The search concerns C (R-3) and asks which thickness of a hydrogen-capped film with (10-11) faces brings its band gap to 2.842 eV, within 0.030 eV. The answer is obtained from PBEsol calculations in the unnamed plane-wave code. Calculations are available only at 4, 7.1, 10.3 and 13.4 Å.

Initially, a run is made at 10.3 Å. It returns 2.941 eV.

The value is higher than the target. To establish which way to proceed, a second calculation is performed at 4 Å, which yields 3.515 eV.

The result moved the wrong way. A run at 13.4 Å, on the opposite side, gives 2.848 eV.

With this result inside the tolerance, the search is complete after three runs.